# Setting the biaxial strain in the (001) plane to reach a target volume per atom in Y2ScInN4 (I-4m2)

This section finds the biaxial strain in the (001) plane that gives Y2ScInN4 (I-4m2) a volume per atom of 14.421 Å³, within 0.040 Å³. All runs used PBE as implemented in VASP 6.6.1. Only 0, +1.5, +3 and +4.5 % are available as settings for the runs.

We started at 0 %. This gives 13.594 Å³. The current result is too low. Because stretching a crystal usually gives it more volume, the search moved to +1.5 %, which gave 13.857 Å³. From a straight line through the last two results, the target lies at about +4.7 %. At +4.5 %, the closest setting, the value is 14.414 Å³. This meets the target within the tolerance. The search required three runs.